The question addressed here is what strain along [0001] under uniaxial stress gives Al4Pt3Ir (R3) a mean nearest-neighbour distance of 2.5671 Å, within 0.0010 Å. It is answered by a sequence of r2SCAN+rVV10 calculations in the unnamed code. Calculations are available only at the following settings: -2, -1, 0, +1 and +2 %.

The initial setting is +2 %, and the corresponding result is 2.5710 Å.

So far the result is too high. It is known that stretching a crystal usually moves its atoms apart. The search therefore moves to 0 %, which yields 2.5642 Å.

From the last two runs, a linear estimate puts the target at about +0.9 %. Of the settings available, +1 % lies closest, and there the result is 2.5675 Å.

The result is within the tolerance, so no further run is needed. In total, three runs were made.

For reference, all runs are summarised below in chronological order.

| strain (%) | mean nearest-neighbour distance (Å) |
|---|---|
| 2 | 2.5710 |
| 0 | 2.5642 |
| 1 | 2.5675 |